We want to find the biaxial strain in the (001) plane at which InN (zinc blende) has a density of 6.98 g/cm³, give or take 0.01 g/cm³. To find it, we run PBEsol in Quantum ESPRESSO 7.5. Runs exist for -2.4, -1.6, -0.8 and 0 %. Those are the only settings we can pick from.

Our first setting is -2.4 %, and it gives 7.06 g/cm³. The value so far is too high. We know that stretching a crystal usually lowers its density, so the next setting should lie on the side that corrects this. That points to -0.8 %, which gives 6.97 g/cm³. That meets the target of 6.98 g/cm³ within the tolerance. The search took two runs in total.